A screen of elemental crystals for a chosen maximum zone-centre phonon frequency without LO shift

Among 12 elemental crystals, we looked for one with a maximum zone-centre phonon frequency without LO shift of 148 cm⁻¹, within 9 cm⁻¹. The maximum zone-centre phonon frequency without LO shift was calculated with PBE in VASP 6.6.1, candidate by candidate. Earlier work had computed the mean nearest-neighbour distance for all candidates. The values follow.

```
candidate      mean nearest-neighbour distance (Å)
Ge (P4_32_12)                                 2.52
Si (diamond)                                  2.37
Re (hcp)                                      2.75
Si (I4_1/amd)                                 2.50
Ge (I4_1/amd)                                 2.70
Sc (hcp)                                      3.22
Cd (P6/mmm)                                   3.01
Sr (hcp)                                      4.25
Zn (P6/mmm)                                   2.63
Y (hcp)                                       3.54
Ge (diamond)                                  2.49
Ta (P6/mmm)                                   2.73
```

For elemental crystals, earlier data linked mean nearest-neighbour distance and maximum zone-centre phonon frequency without LO shift. A larger mean nearest-neighbour distance mostly came with a lower maximum zone-centre phonon frequency without LO shift. That guided which candidate we tried.

Cd was calculated first. The maximum zone-centre phonon frequency without LO shift was 109 cm⁻¹. The result was below the target. We chose Re, whose mean nearest-neighbour distance was smaller at 2.75 Å. It gave 111 cm⁻¹. That was too low. So a crystal with a smaller mean nearest-neighbour distance came next: Ge (P4_32_12), with 2.52 Å. It gave 269 cm⁻¹. A straight line through the last two results put the target at a mean nearest-neighbour distance of about 2.70 Å. Of the crystals left, Ge (I4_1/amd) came nearest, with 2.70 Å. It gave 161 cm⁻¹. The linear estimate gave a mean nearest-neighbour distance of about 2.72 Å. Ta, at 2.73 Å, was the nearest candidate left. Its result was 147 cm⁻¹. The crystal matched the target. We stopped here.